Refractive index of MgGa2Te4 (I-4) as a function of share of Te replaced by Se

At which share of Te replaced by Se does the refractive index of MgGa2Te4 (I-4) reach 2.85, within 0.02? Calculations with PBEsol in the unnamed plane-wave code answer this question. For this search, the permitted settings are 0, 25, 50, 75 and 100 % and no others.

With the first setting, 100 %, the value is 2.62.

Because the opening run already used the outermost setting and came out too low, the search could move in one direction only. The next run used 50 %, with the result 2.86. With this, the search is complete after two runs.